Following the minimum optical phonon frequency of Hf2GeSnO8 (Immm) as the pressure changes, up to the target value

For Hf2GeSnO8 (Immm), where does the minimum optical phonon frequency hit 53.36 cm⁻¹, to within 2.00 cm⁻¹, as we vary the pressure? We find out with MACE-MPA-0 in MACE 0.3.16. We're limited here, because the only settings available for a run are 0, 2.5, 5, 7.5 and 10 GPa.

First we try 0 GPa. That gives 66.31 cm⁻¹.
The first run lay at the limit of the available settings, and its value is too high. Of the settings left, 5 GPa is taken next. The result is 54.70 cm⁻¹.
This lands close enough to 53.36 cm⁻¹, so we are done after two runs.